In this example, the question is at which thickness of a film with (111) faces the mean nearest-neighbour distance of Ti (fcc) reaches 2.76 Å, within 0.01 Å. To answer it, we run calculations with PBE in Quantum ESPRESSO 7.5. Before you choose, check which settings are available. The calculations exist only for 4.7, 9.5, 14.2 and 19 Å.

Our first try is at 4.7 Å, and it gives 2.67 Å. Because we started at an extreme setting and the result was too low, there is only one direction left to go. Next comes 9.5 Å, which gives 2.76 Å. That is within the tolerance of the target, so the search is finished.